The task is to find the share of Si replaced by Sn at which the shear modulus of SiGe (zinc blende) reaches 62 GPa, within 1 GPa. We answer this with LDA calculations in CP2K. Runs are limited to 0, 25, 50, 75 and 100 %, and no other setting can be chosen.

We start at 100 % and obtain 37 GPa.

Since the first run already sat at one end of the range and fell short, the search can only continue in one direction. The next run uses 75 % and returns 41 GPa.

We moved in the right direction but are not there yet. Going further, to 50 %, gives 47 GPa.

That step helped but did not reach the target. A run further on, at 25 %, gives 53 GPa.

The result moved toward the target without reaching it, so the next run goes further, to 0 %, and gives 62 GPa.

With that, the target is reached within the tolerance and the workflow stops.